Which strain along [0001] under uniaxial stress gives CuScO2 (R-3m) a volume per atom of 13.12 Å³, to a tolerance of 0.01 Å³? Runs with PBE in Quantum ESPRESSO settle the question. The settings open to calculation are restricted to -1.2, 0, +1.2 and +2.4 %.

Starting at 0 %, one obtains 13.02 Å³.
The search has so far produced a value that is too low. Because stretching a crystal usually gives it more volume, it proceeds to +2.4 %, where the result is 13.12 Å³.
That result lies within the tolerance, and the search is complete.